Among 12 gallium-doped crystals, the task is to find one with a substitution energy of 0.47 eV, within 0.10 eV. Candidates were run with MACE-MPA-0 in MACE, one by one. Earlier calculations give the following values of change in volume per atom for the candidates.

| candidate | crystal structure | defect | change in volume (%) |
|---|---|---|---|
| AlInP2 | P-4m2 | Ga-doped, cell of 32 atoms | 0.17 |
| AlP | wurtzite | Ga-doped, cell of 36 atoms | 0.09 |
| AlRh | CsCl type | Ga-doped, cell of 32 atoms | 0.89 |
| In2CdO4 | spinel | Ga-doped, cell of 28 atoms | -2.18 |
| Si3GeO8 | Immm | Ga-doped, cell of 36 atoms | 1.65 |
| HgPt3 | Cu3Au type | Ga-doped, cell of 32 atoms | -1.03 |
| SnGeSiC | P6_3mc | Ga-doped, cell of 32 atoms | -0.30 |
| Al3Ag | Cmmm | Ga-doped, cell of 32 atoms | 0.30 |
| Mg3CdTe3Se | Pmm2 | Ga-doped, cell of 32 atoms | -0.47 |
| Ti2Zn3Ge3 | C2/m | Ga-doped, cell of 24 atoms | 0.26 |
| Al2CoNi | P4/mmm | Ga-doped, cell of 32 atoms | 1.82 |
| Al4CuPt | I422 | Ga-doped, cell of 24 atoms | 0.05 |

Within gallium-doped crystals, the change in volume per atom and the substitution energy have mostly risen together in earlier results: a larger change in volume per atom, a higher substitution energy. That helps decide where to look.

First in line is Ga-doped Al4CuPt. Its substitution energy is 0.24 eV. Below the target, so the search turns to a larger change in volume per atom. For Ga-doped AlInP2, with a change in volume per atom of 0.17 %, the result is 0.47 eV. This crystal meets the target of 0.47 eV and is the one we wanted. The search took two runs.